At which share of Ca replaced by Cd does the lattice parameter a of CaF2 (fluorite) come to 5.419 Å, within 0.001 Å? We answer this with PET-OMAD-S calculations in UPET. The available settings are 0, 25, 50, 75 and 100 %. No others can be used.

At 100 %, the first run yields 5.390 Å. An extreme setting was tried first. The value there is too low. Only one direction is left open. Setting 50 % is run next. It yields 5.407 Å. From the last two runs, a straight line gives about 15 %. We take 25 %, the nearest setting. It returns 5.413 Å. The linear estimate from the last two runs is about 0 %. We run the nearest setting, 0 %. The result is 5.419 Å. The result is close enough to 5.419 Å. No further run is needed.